Tuning the volume per atom of Sc2AlN3 (Immm) by biaxial strain in the (001) plane

Calculations with CHGNet 0.3.0+D3(BJ) in the chgnet package are used to find the biaxial strain in the (001) plane at which the volume per atom of Sc2AlN3 (Immm) comes to 10.564 Å³, to within 0.040 Å³. Calculations are available only at -3, -1.5, 0, +1.5 and +3 %.

Starting at 0 %, the calculation gives 10.160 Å³.

Stretching a crystal usually gives it more volume, as is known. As the value so far is too low, the search continues with +1.5 %, which produces 10.368 Å³.

A linear estimate from the last two runs places the target at about +2.9 %. The run is made at +3 %, the nearest available setting, and gives 10.565 Å³.

This lies within the tolerance, and no further runs are required.